### Screening of crystals of three elements for density

Which of 10 crystals of three elements has a density of 5.47 g/cm³, within 0.20 g/cm³? The density is calculated for one candidate at a time with r2SCAN+D3(BJ)-ATM in the unnamed plane-wave code.

The table lists the known mean atomic mass of every candidate.

| candidate | structure | mean atomic mass (u) |
|---|---|---|
| SnSiO4 | F-43m | 35 |
| Hg4Te3Se | P-43m | 158 |
| BaNaP | P-62m | 64 |
| SnSeS | P2/m | 77 |
| Mo4Te3Se5 | Pm | 97 |
| La4N2O3 | Pnnm | 70 |
| HfTiO4 | I4_1md | 48 |
| ZrTa3C4 | Pm-3m | 85 |
| Sc3GaO6 | R3 | 30 |
| Sc3B5N8 | P3m1 | 19 |

Among crystals of three elements, a higher mean atomic mass has mostly gone with a higher density in earlier results. The choice of candidates follows this rule.

The first calculation, of BaNaP, yields 3.79 g/cm³.

To raise the result, ZrTa3C4, with a higher mean atomic mass of 85 u, is calculated next: 12.37 g/cm³.

From the last two results, a linear estimate gives a mean atomic mass of about 68 u. The closest candidate left is La4N2O3 (70 u), which gives 6.71 g/cm³.

The results so far and the search rule place the sought crystal at a mean atomic mass between 64 u and 70 u, but none of the remaining candidates falls in this range. The closest result, 6.71 g/cm³, was obtained for La4N2O3.